## Screening crystals of three elements by minimum direct gap

Among 11 crystals of three elements, the aim was a minimum direct gap of 3.21 eV to within 0.20 eV. Each candidate was calculated in turn with r2SCAN in the unnamed code. From earlier calculations, the candidates had the following values of formation energy:

| candidate | structure | formation energy (eV/atom) |
|---|---|---|
| Ga2InP3 | Imm2 | -0.460 |
| FePI | Pmn2_1 | 0.102 |
| HfSiO4 | P-6m2 | -3.224 |
| Be4S3O | P-43m | -1.476 |
| TiSiO4 | P-3m1 | -3.029 |
| ZrSi2O6 | C222 | -3.129 |
| MgZrN2 | P3m1 | -1.516 |
| YCuTe2 | I-42d | -0.848 |
| HfSiC2 | P6_3mc | -0.190 |
| ZrZnN2 | P3m1 | -1.125 |
| YScO3 | cubic perovskite | -3.374 |

The choice was guided by earlier results for crystals of three elements: a higher formation energy mostly went with a smaller minimum direct gap. We started with ZrSi2O6, which gave 5.83 eV. The value exceeded the target, so we moved to a higher formation energy and took YCuTe2 (-0.848 eV/atom), which gave 1.46 eV. Following a straight line through the last two points to a formation energy of about -1.761 eV/atom, we chose MgZrN2 (-1.516 eV/atom). The result was 3.40 eV. It met the target of 3.21 eV, so no further crystals were examined.